### Tuning the in-plane stress of Mg3ZnO4 (Pm-3m) by biaxial strain in the (001) plane

To find the biaxial strain in the (001) plane at which Mg3ZnO4 (Pm-3m) has an in-plane stress of -5.546 GPa within 0.500 GPa, runs at several settings are calculated with PET-MAD-S 1.6 in UPET. Calculations are available only at -1.6, -0.8, +0.8 and +1.6 %.

A first run at +0.8 % yields 2.409 GPa.
So far the value is too high. It is known that more stretching needs more tensile stress, and this points to -0.8 % as the next setting. The calculation there gives -2.654 GPa.
On a straight line through the last two runs, the target falls at roughly -1.71 %. The next run is therefore at -1.6 %, which gives -5.631 GPa.
Since the value is now within the tolerance, no further runs are needed. The search took three runs in all.

Each of the runs described so far appears in the table below, in the order in which it was carried out.

```
strain (%),in-plane stress (GPa)
0.8,2.409
-0.8,-2.654
-1.6,-5.631
```